Tuning the biaxial strain in the (001) plane to reach a chosen minimum direct gap in ScGaSiGeO7 (P1)

Which biaxial strain in the (001) plane brings the minimum direct gap of ScGaSiGeO7 (P1) to 3.969 eV? We accept anything within 0.005 eV. To find out, we run PBEsol in the unnamed plane-wave code. The catch is that runs exist for -3, -2, -1 and 0 % and for nothing in between.

The search begins at 0 %, which gives 3.874 eV.

At the extreme setting used first, the computed value is too low. The remaining settings lie on a single side, and −2 % is taken next. It gives 3.970 eV. This meets the target 3.969 eV within the tolerance. No more runs are needed.